# Selecting a crystal by its bulk modulus from among crystals of space group P2/m

Which of 10 crystals of space group P2/m has a bulk modulus of 38.94 GPa, within 6.00 GPa? The bulk modulus is calculated for one candidate at a time, with MACE-MPA-0 in MACE. The following table gives the volume per atom of the candidates, as obtained in earlier calculations.

```
candidate    volume per atom (Å³)
YScAlN3                    11.611
LiZnGa2                    16.000
SiSn3O8                    11.380
Pb4Te2SeS                  32.034
Cu5Pt                      12.764
AlGaCu2O4                  10.894
Mg3Sn3Se2S4                23.354
Al8CoNi4Cu                 13.319
LuSc2InN4                  12.182
AgAuRh2                    15.873
```

For crystals of space group P2/m, earlier results indicate that a larger volume per atom mostly goes with a lower bulk modulus, and the choice of candidates is guided by this. The search opens with Al8CoNi4Cu. Its bulk modulus is 140.82 GPa. This is too high, so a crystal with a larger volume per atom is chosen next: Mg3Sn3Se2S4, with a volume per atom of 23.354 Å³. It gives 42.91 GPa. The result falls within the tolerance, and the search among the crystals stops here after two runs.